Adjusting the biaxial strain in its plane to set the band gap of ZrHfSe4 (single layer)

The question was at which biaxial strain in its plane the band gap of ZrHfSe4 (single layer) would reach 0.446 eV, within 0.020 eV. Calculations with PBEsol in GPAW 26.7.0 were used to answer it. Only the settings 0, +1, +2 and +3 % were open to calculation.

Starting at 0 %, the calculation gave 0.323 eV.

The opening run sat at the limit of the available settings and fell short of the target. With every remaining setting lying on one side, +2 % followed and gave 0.567 eV.

A straight line through the last two runs reached the target at about +1.0 %. The nearest available setting was +1 %, which gave 0.449 eV.

This lay within the tolerance of the target, and the search ended there after three runs.